**Picking a crystal by its elastic constant C44 among crystals of the CsCl type**

We search 11 crystals of the CsCl type for an elastic constant C44 of 48 GPa, within 3 GPa, calculating one candidate after another with revPBE in SIESTA 5.4.2.

We already have the volume per atom for all candidates from earlier calculations. Here they are.

| candidate | volume per atom (Å³) |
|---|---|
| FeMo | 13.98 |
| MoSb | 18.98 |
| LiHg | 17.91 |
| WMo | 16.15 |
| LaHg | 29.81 |
| TaNb | 18.47 |
| TiRu | 14.89 |
| RuSi | 12.84 |
| ZnCu | 13.09 |
| AlRu | 13.69 |
| YZn | 23.15 |

For crystals of the CsCl type, earlier results point to a pattern: when the volume per atom is larger, the elastic constant C44 is mostly lower. We choose candidates with that in mind.

1. For WMo, the first candidate, the elastic constant C44 is 121 GPa.
2. Too high, which points to a larger volume per atom. LaHg, at 29.81 Å³, gives 27 GPa.
3. Too low. We move to a smaller volume per atom and take YZn, with 23.15 Å³, which gives 48 GPa.

That is close enough to 48 GPa. This crystal is the answer, and the search took three runs.